This section looks for the share of Zn replaced by Cd at which MgZn5O6 (C2) has a formation energy of -1.22 eV/atom. A deviation of 0.01 eV/atom is allowed. The calculations use PBE in CP2K 2026.2. The calculations can only be done at 0, 20, 60, 80 and 100 %.

The search begins at 20 %. Here the result is -1.50 eV/atom. So far the value is too low. A single run cannot show the direction. The next run is at 0 %. It gives -1.59 eV/atom.

Following a straight line through the last two points, the target lies near 82 %. The next run is therefore at 80 %. It gives -1.26 eV/atom. The last step was in the right direction. More of the same change is needed. The run at 100 % gives -1.19 eV/atom. Between 80 % and 100 % there is no further setting. The target of -1.22 eV/atom lies between their two results. Still, both are outside the tolerance. Of the two, 100 % comes closest with -1.19 eV/atom. A linear estimate gives about 91 % for the target.